Among 11 crystals with the zinc-blende structure, one with a cohesive energy of 2.71 eV/atom, within 0.08 eV/atom, is sought. The cohesive energy is calculated for one candidate at a time at the Hartree-Fock level with VASP 6.6.1. Prior to these calculations, all structures were relaxed with AFQMC.

For every candidate, the mean atomic mass is already available and is listed below.

```
candidate  mean atomic mass (u)
AlAs                         51
MgS                          28
GaAs                         72
GeC                          42
AlN                          20
SnC                          65
ZnTe                         96
BP                           21
BeO                          13
GaP                          50
ZnS                          49
```

The choice of candidates is guided by earlier results for crystals with the zinc-blende structure, in which those with a higher mean atomic mass mostly show a lower cohesive energy.

The search begins with BP, for which a cohesive energy of 3.40 eV/atom is calculated. A higher mean atomic mass is sought next because the value is too high, and GeC, with a mean atomic mass of 42 u, gives 3.37 eV/atom. Since this result is too high, a crystal with a higher mean atomic mass is selected next: SnC, with 65 u, which gives 2.66 eV/atom. The target of 2.71 eV/atom is thus met by this crystal, and no further candidates were examined.